The question was at which thickness of a film with (10-10) faces the band gap of InAs (wurtzite) came to 0.817 eV, within 0.050 eV. This was answered by PBE calculations in VASP 6.6.1. We could run the calculations at 3.8, 7.6, 11.3 and 15.1 Å, and at no other settings.

A first calculation at 11.3 Å gave 0.526 eV.

Too low. With only one point the direction was not known, so a second run followed at 7.6 Å, giving 0.790 eV. The result lay within the tolerance, so the search stopped there.